### Setting the band gap of CdMoSiO6 (P312) by variation of strain along [1-100] under uniaxial stress

Target for this series: a band gap of 1.70 eV for CdMoSiO6 (P312), within 0.01 eV, by adjusting the strain along [1-100] under uniaxial stress. Calculations are done with PBEsol in VASP. The accessible settings are limited to 0, +1.2, +2.4 and +3.6 %, and the answer is therefore confined to these values.

A first calculation was made at +1.2 %. It gave 1.76 eV. The value exceeds the target, and one run alone does not indicate the direction. A second run at +3.6 % gave 1.70 eV. The target is thus met within the tolerance, and the search concludes.